Of 10 crystals of four elements, which reaches an electronic permittivity of 4.164, within 0.300? Calculations with LDA in Quantum ESPRESSO answer this, one candidate at a time. The band gap of each candidate, known from earlier calculations, is listed below.

```json
[
  {"candidate": "Ba2TiSnO6 (Fm-3m)", "band gap (eV)": 3.173},
  {"candidate": "YScGaN3 (Imm2)", "band gap (eV)": 0.827},
  {"candidate": "ZrBN2Cl (I-4m2)", "band gap (eV)": 2.581},
  {"candidate": "Cs2YAgF6 (Fm-3m)", "band gap (eV)": 3.021},
  {"candidate": "Mg2TiSiO6 (R3)", "band gap (eV)": 3.517},
  {"candidate": "Sc2Al3GaN6 (P3m1)", "band gap (eV)": 0.950},
  {"candidate": "YScInN3 (P3m1)", "band gap (eV)": 1.071},
  {"candidate": "CsKH2F4 (I422)", "band gap (eV)": 6.288},
  {"candidate": "BaAgTeF (P4/nmm)", "band gap (eV)": 1.555},
  {"candidate": "YScInN3 (Imm2)", "band gap (eV)": 1.088}
]
```

The choice is guided by earlier results for crystals of four elements: a larger band gap usually comes with a lower electronic permittivity. For YScInN3 (Imm2), the first candidate, the electronic permittivity is 9.432. The value lies above the target, so Mg2TiSiO6 is chosen for its larger band gap, 3.517 eV. It yields 4.076. That is close enough to the target, and this crystal is the one looked for.